For SrZrO3 (P4mm), we search for the pressure that brings the volume per atom to 14.248 Å³, within 0.040 Å³. Each run uses PBE in GPAW. The available runs use 0, 3, 6 and 9 GPa, and nothing lies in between.

A first run at 0 GPa returns 14.528 Å³.

So far the value is too high. We know that pressure lowers the volume per atom. This points to 3 GPa as the next setting, and it yields 14.226 Å³.

With this value inside the tolerance, no further run is needed.

Exactly 14.248 Å³ would correspond to about 2.78 GPa, interpolating between the runs.